The goal is a crystal with a Debye temperature of 137 K. A deviation of up to 10 K is accepted. There are 12 crystals that contain potassium to choose from. We calculate them one by one with PET-OMAD-S in UPET 0.3.1.

The volume per atom of each candidate is known from earlier calculations. The values are listed below.

| candidate | structure | volume per atom (Å³) |
|---|---|---|
| KZnSb | P4/nmm | 27.9 |
| RbK3Cl4 | Pm-3m | 31.7 |
| KInTe2 | I4/mcm | 33.3 |
| KHgBr3 | cubic perovskite | 33.2 |
| K2S3 | Pnma | 26.1 |
| K3AgCl4 | Pm-3m | 27.2 |
| K2Pt | antifluorite | 34.9 |
| KNbO2 | P6_3/mmc | 12.4 |
| KN3 | R-3m | 20.3 |
| K8Se3S | Pm-3m | 35.7 |
| KNa3H4 | Pm-3m | 16.2 |
| K4I3Cl | Pm-3m | 40.3 |

Earlier results for crystals that contain potassium show that those with a larger volume per atom mostly have a lower Debye temperature. This guides the choice of candidate.

The first candidate is K3AgCl4. Its Debye temperature comes out at 221 K. The result is too high. We turn to a larger volume per atom and choose KInTe2 (33.3 Å³). It yields 149 K. A straight line through the last two results puts the target at a volume per atom of about 34.3 Å³. Of the crystals left, K2Pt comes nearest, with 34.9 Å³. It gives 177 K. The result for K2Pt moved away from the target. This goes against the rule of thumb. So the volume per atom is not all that counts. The search goes on. Since the result is too high, K8Se3S comes next. Its volume per atom of 35.7 Å³ is larger. The calculation gives 196 K. The calculation for K8Se3S moved away from the target. So the rule based on the volume per atom does not always hold. The search proceeds. Since the result is too high, K4I3Cl comes next. Its volume per atom of 40.3 Å³ is larger. The calculation gives 143 K. This is the crystal that was sought.